Which of 14 crystals of three elements has a transverse speed of sound of 2.3 km/s, within 0.1 km/s? The transverse speed of sound is calculated for one candidate at a time, with PBEsol in the unnamed plane-wave code. The following table lists the candidates together with their mean nearest-neighbour distance, taken from earlier calculations.

| candidate | mean nearest-neighbour distance (Å) |
|---|---|
| In2Ni2Au (P3m1) | 2.56 |
| In2Se2S (P1) | 2.52 |
| CsLaS2 (R-3m) | 3.04 |
| Ta2W3C5 (P-6m2) | 2.20 |
| Sc2AlC2 (I4/mmm) | 2.07 |
| K2SeBr6 (Fm-3m) | 2.81 |
| MnNiF6 (R-3) | 1.84 |
| TiCu4Ir (F-43m) | 2.49 |
| Al2SiO5 (Cmcm) | 1.78 |
| Li7BiO6 (R3) | 1.93 |
| TaVW2 (P4/mmm) | 2.72 |
| Y3In2N5 (Immm) | 2.38 |
| MgHfSi (P6_3/mmc) | 2.70 |
| Al4SbAs3 (Cm) | 2.48 |

Among crystals of three elements, a larger mean nearest-neighbour distance has mostly been found together with a lower transverse speed of sound in earlier results, and the selection was guided accordingly.

The search begins with Sc2AlC2, which gives 5.3 km/s. Since the value is too high, a candidate with a larger mean nearest-neighbour distance is chosen. CsLaS2 (3.04 Å) gives 2.2 km/s. The target of 2.3 km/s is matched within the tolerance by this crystal, and the search was closed after two runs.